The question now is at which biaxial strain in the (100) plane the in-plane stress of V2GeO4F2 (Pnma) reaches 2.1 GPa, to within 0.3 GPa. I answer it with PBEsol calculations in the unnamed plane-wave code. Runs are possible at -2, -1, +1 and +2 %, and at no other settings.

The first run, at -2 %, gives -3.3 GPa. So far the result is too low, and I know that more stretching needs more tensile stress. That points me to -1 %. It gives -1.6 GPa. Drawing a straight line through the last two results, I expect the target near +1.2 %. I take the closest available setting, +1 %, and get 1.4 GPa. I have not gone far enough yet, although the direction is right. At +2 % I get 2.7 GPa. No available setting works here. The target of 2.1 GPa falls between the results of the neighbours +1 % and +2 %, and neither is within the tolerance. The closest is +2 % at 2.7 GPa. Interpolating linearly, I would expect the target at roughly +1.5 %.